At what pressure is the volume per atom of GaAlP2 (P3m1) equal to 20.36 Å³, within 0.02 Å³? We answer with PBE runs in VASP 6.6.1. Only the settings 0, 0.5, 1, 1.5 and 2 GPa can be used for runs.

At 0 GPa, the first run gives 20.86 Å³. Because pressure lowers the volume per atom, a result that is too high calls for 1 GPa next. It gives 20.61 Å³. Drawing a straight line through the last two points puts the target near 2.00 GPa. We run the nearest setting, 2 GPa, and get 20.37 Å³. The result meets the target 20.36 Å³ within the tolerance, so no further run is needed.